Here's a search for the pressure at which SrZr3O6 (R32) has a volume per atom of 12.56 Å³ (tolerance 0.05 Å³). All runs are MACE-MPA-0+D3(BJ), done in MACE 0.3.16. Runs are limited to 0, 5, 10 and 15 GPa, and no other settings are available.

At 15 GPa, the first calculation comes out at 12.20 Å³. As the value is too low and pressure lowers the volume per atom, the search shifts to 5 GPa. That run gave 12.88 Å³.

From the last two runs, a linear estimate gives about 9.7 GPa. The next run is at 10 GPa, the closest setting available, and it gives 12.53 Å³. Good enough, as it's inside the tolerance, and the search ends there.